Here 13 films with (110) faces are checked one at a time for an ionisation energy of 7.9 eV, to within 0.1 eV, using PW91 in GPAW. All structures had been relaxed with PBE before these calculations.

For reference, the table below gives the band gap of the candidates, taken from earlier calculations.

```
candidate      crystal structure                     film  band gap (eV)
InSb(110)            zinc blende                    9.4 Å          0.760
In2BiAs(110)                   –  10 Å, As at the surface          0.187
AlAs(110)            zinc blende                   10.1 Å          0.835
SrF2(110)               fluorite                   10.4 Å          5.374
Li2O(110)           antifluorite                   11.5 Å          3.412
In2SbP(110)                    –   8 Å, Sb at the surface          0.624
CdS(110)             zinc blende                   12.6 Å          1.476
SiGeO4(110)               C222_1                    5.1 Å          4.211
LiBO2(110)                 I-42d                    4.5 Å          5.008
ScPO4(110)              I4_1/amd                    4.7 Å          4.028
Cs2PbCl6(110)              Fm-3m                   15.3 Å          1.392
PbTe(110)              rock salt                   18.6 Å          0.788
SiGe(110)            zinc blende          6.0 Å, H-capped          1.650
```

Among films with (110) faces, a larger band gap has mostly gone with a higher ionisation energy in earlier results. That guides the choice here. The first candidate is CdS(110). Its ionisation energy comes out at 6.1 eV. Since the result is too low, we turn to SiGeO4(110), which has a larger band gap (4.211 eV). It gives 8.5 eV. By a linear estimate, the target needs a band gap of about 3.527 eV. Among the remaining crystals, Li2O(110) is closest at 3.412 eV. Its result is 4.9 eV. The linear estimate is a band gap of about 4.078 eV. ScPO4(110), whose band gap is 4.028 eV, comes nearest and gives 7.9 eV. This crystal meets the target, and we stop.